# Finding the share of Al replaced by B that gives AlN (wurtzite) a desired bulk modulus

At which share of Al replaced by B does the bulk modulus of AlN (wurtzite) come to 343.86 GPa, within 7.00 GPa? We settle this by calculations with PET-OMAD-S in UPET. Calculations are available only at the following settings: 0, 16.7, 66.7, 83.3 and 100 %.

The search opens with a run at 66.7 %, which gives 289.80 GPa. That falls short of the target. To learn which direction helps, we make a second run at 16.7 %, which gives 216.05 GPa. Since that step took us further from the target, we turn round and try 83.3 %. It yields 328.91 GPa. Since the last step helped but fell short, we take a further step to 100 %, which gives 365.20 GPa. Between 83.3 % and 100 % the result passes through 343.86 GPa, but no available setting lies close enough to it. The best we can offer is 83.3 %, which gives 328.91 GPa. If the results change linearly between the two settings, the target would be met at about 90 %.